For TiSi (Pnma), we search for the pressure that yields a lattice parameter b of 3.61 Å, allowing a deviation of 0.01 Å. Each trial is a calculation with PBE in VASP. A run is possible at each of 0, 5, 10 and 20 GPa, and these are the only settings we can use.

A first calculation at 0 GPa returns 3.65 Å. The result up to this point is too high. It is known that pressure usually shortens the lattice parameters, so the setting has to be shifted accordingly, and with 10 GPa the calculation gives 3.58 Å. Drawing a straight line through the two latest results, we expect the target near 5.7 GPa. We therefore run at 5 GPa, the closest setting available, and obtain 3.61 Å. At 5 GPa we obtain 3.61 Å, close enough to 3.61 Å, so the search is complete after three runs.